This search looks for the biaxial strain in the (100) plane at which Zr5CN4 (C2/m) has a volume per atom of 11.93 Å³, within 0.02 Å³. Each run uses PBEsol in Quantum ESPRESSO 7.5. Runs are available only at -0.8, 0, +0.8 and +1.6 %.

At 0 %, the first run gives 11.98 Å³.
The last result was too high. The next setting was chosen on the side indicated by a known effect. That effect is that stretching a crystal usually gives it more volume. With -0.8 %, the value is 11.86 Å³.
No setting meets the target of 11.93 Å³. The two neighbouring settings -0.8 % and 0 % give results on either side of it. Both miss the tolerance. The best available setting is 0 %, which gives 11.98 Å³. Linear interpolation puts the target near -0.33 %.